Below, 10 crystals of three elements are examined one at a time until one has a formation energy within 0.0900 eV/atom of -2.0167 eV/atom. Each formation energy is calculated with PBE in CP2K. The table below lists the mean nearest-neighbour distance of each candidate, taken from earlier calculations.

```
candidate  structure  mean nearest-neighbour distance (Å)
TaInO4          Cmmm                               2.0110
WSnO4         P4/mmm                               2.1552
SiGe7Sn2        Imm2                               2.5251
NbWO4         Pmn2_1                               1.9865
LiCd2P2       I4/mmm                               2.7245
NbVGa6          C2/m                               2.6598
CaIrS3          Cmcm                               2.4847
Hf2SiN4           Cc                               1.8776
AlIn2N3       Cmc2_1                               2.0451
TaVO5         P4/nmm                               1.7497
```

For crystals of three elements, earlier results suggest that a larger mean nearest-neighbour distance usually comes with a higher formation energy, and the search follows this.

We start with LiCd2P2. Its formation energy is -0.0294 eV/atom.

The result lies above the target, so the search moves to a smaller mean nearest-neighbour distance. AlIn2N3, at 2.0451 Å, gives -0.3727 eV/atom.

Since the result exceeds the target, the next choice is Hf2SiN4, whose mean nearest-neighbour distance of 1.8776 Å is smaller. It yields -1.4084 eV/atom.

A straight line through the two latest results meets the target at a mean nearest-neighbour distance of about 1.7792 Å, so the next candidate is TaVO5, at 1.7497 Å. It yields -2.6449 eV/atom.

The search ends here without a match. Judging by the results so far and the rule that guided the search, the crystal we are looking for should have a mean nearest-neighbour distance between 1.7497 Å and 1.8776 Å, but none of the candidates not yet computed falls in that range. The closest result came from Hf2SiN4, at -1.4084 eV/atom.